## Comparing crystals of space group P3m1 against a target estimated Vickers hardness

Which of 15 crystals of space group P3m1 has an estimated Vickers hardness of 8.3 GPa, within 0.3 GPa? The estimated Vickers hardness is calculated for one candidate at a time, with PET-OMAD-S in UPET. Earlier calculations give the bulk modulus for every candidate, as shown in the table.

```
candidate    bulk modulus (GPa)
Al3Ga2BN6                 203.7
GaInBSb3                   54.3
Ga2BAs3                    80.0
Si4Ge3Sn2C3               101.5
Al2GaAs2P                  70.9
InBSbP                     73.8
GaBSbP                     87.1
In2BSb2P                   58.9
Ga3InAsN3                 117.7
AlBSbP                     87.2
GaIn2Sb3                   43.3
GaInBAs3                   70.6
In2AsP                     58.9
Al3SbAsP                   63.5
AlB2N3                    282.3
```

Among crystals of space group P3m1, a higher bulk modulus mostly goes with a higher estimated Vickers hardness, according to earlier results. The search uses this to choose the next candidate.

Calculating AlBSbP first gives an estimated Vickers hardness of 7.4 GPa.

Since the value is too low, we turn to Si4Ge3Sn2C3, with a higher bulk modulus of 101.5 GPa. The result is 8.3 GPa.

This crystal meets the target within the tolerance, which ends the search after two runs.